Calculations with SevenNet-0 in SevenNet were used to determine at which pressure the lattice parameter c of SrZrSnPbO6 (P4/mmm) comes to 16.444 Å, within 0.010 Å. Runs are available at 0, 2.5, 5 and 7.5 GPa and at no other settings, which means the setting in question can only be one of these.

At 0 GPa, the first value obtained is 16.610 Å. It is known that pressure usually shortens the lattice parameters. With the current value too high, this pointed the search toward 2.5 GPa, and the run there gave 16.520 Å.

Drawing a straight line through the two most recent points puts the target at roughly 4.6 GPa, and the run at 5 GPa, the nearest available setting, yields 16.439 Å. This lies within the tolerance, so the search ends here after three runs.

Each run mentioned above appears in the table that follows, listed in the sequence in which it was made.

| pressure (GPa) | c (Å) |
|---|---|
| 0 | 16.610 |
| 2.5 | 16.520 |
| 5 | 16.439 |